This section reports on a search among 12 crystals that contain zinc for one with a Drude plasma energy of 6.44 eV, with a tolerance of 0.20 eV. Each candidate is calculated in turn with PBEsol in the unnamed plane-wave code.

The volume per atom of each candidate is known from earlier calculations and is listed below.

\begin{tabular}{lrr}
\hline
candidate & structure & volume per atom (Å³) \\
\hline
Li2ZnAl & F-43m & 14.49 \\
Y3Zn2Pd & P4/mmm & 21.41 \\
Ti3Zn2W & P4/mmm & 15.26 \\
Zn2CuAg & P4/mmm & 13.72 \\
ZnInSb & P4/nmm & 24.02 \\
ZnPt3 & Cu3Au type & 14.55 \\
Zn3Ga2 & R-3m & 16.41 \\
Y3Zn2Cu & P4/mmm & 21.20 \\
Y3Zn2Au & P4/mmm & 21.94 \\
Zn3In2 & R-3m & 19.97 \\
LiZnSb & P4/nmm & 20.10 \\
ZnNi & P4/mmm & 11.46 \\
\hline
\end{tabular}

Within crystals that contain zinc, earlier results suggest that the Drude plasma energy is mostly lower where the volume per atom is larger. The candidates are chosen with this in mind. The search started from Li2ZnAl, for which the calculated Drude plasma energy is 7.14 eV. Since the value exceeds the target, the next candidate was chosen with a larger volume per atom. This is Ti3Zn2W, at 15.26 Å³, and the result was 3.61 eV. The last two results, taken on a straight line, point to a volume per atom of approximately 14.64 Å³. This is best matched among the remaining crystals by ZnPt3, with 14.55 Å³. The result was 6.47 eV. The result matches the target of 6.44 eV, so this is the crystal that was looked for.